This section determines the thickness of a film with (001) faces for which the minimum direct gap of LiGaO2 (I4_1/amd) is 1.83 eV within 0.04 eV. All runs use PBEsol in SIESTA. Runs are available at 4.3, 6.4, 8.5 and 10.7 Å and at no intermediate or further settings.

Starting at 10.7 Å, the calculated value is 1.95 eV. With the first run at the edge of the range giving too high a value, the search could only move in one direction. 6.4 Å was therefore used next and gave 1.68 eV. Since the target is between the values at 6.4 Å and 10.7 Å, 8.5 Å is chosen next. The result is 1.84 eV. The result is within the tolerance, which ends the search. In total, three runs were needed.

The table below lists all runs described above in the order in which they were carried out.

| thickness (Å) | minimum direct gap (eV) |
|---|---|
| 10.7 | 1.95 |
| 6.4 | 1.68 |
| 8.5 | 1.84 |